### Setting the pressure to match a wanted volume per atom for MgZn5S6 (Cm)

We want to find the pressure at which MgZn5S6 (Cm) has a volume per atom of 18.728 Å³, give or take 0.100 Å³. The runs use PBE in the unnamed plane-wave code. The set of settings that can be run is fixed to 0, 2, 4, 6 and 8 GPa.

To begin, we calculate at 0 GPa. The result is 20.663 Å³. Running 2 GPa next gives 20.085 Å³. This setting was chosen because the value was too high and pressure lowers the volume per atom.

Going by a straight line through the two latest results, the target should be at roughly 6.7 GPa. So we take 6 GPa, the nearest available, and obtain 19.139 Å³. From the last two runs, a linear estimate lands at about 7.7 GPa. The closest setting we have is 8 GPa. There the value is 18.742 Å³. The result falls within the tolerance, which completes the search.

All runs are summarised in the following table, kept in the order in which they ran.

```
pressure (GPa)	volume per atom (Å³)
0	20.663
2	20.085
6	19.139
8	18.742
```